This section describes how I searched for the biaxial strain in the (111) plane at which the band gap of Li2O (antifluorite) equals 5.119 eV within 0.006 eV, with calculations at the PBE+D3 level in Quantum ESPRESSO 7.5. Only -1.2, 0, +1.2 and +2.4 % can be used as settings.

Starting at 0 %, I obtain 5.102 eV. This is below the target, and a single run does not show which way to go, so I made a second run at +2.4 %. It gives 4.970 eV. That moved the result away from the target, so the next run was on the other side, at −1.2 %. It yields 5.118 eV. This is within the tolerance of the target, so I stopped the search here.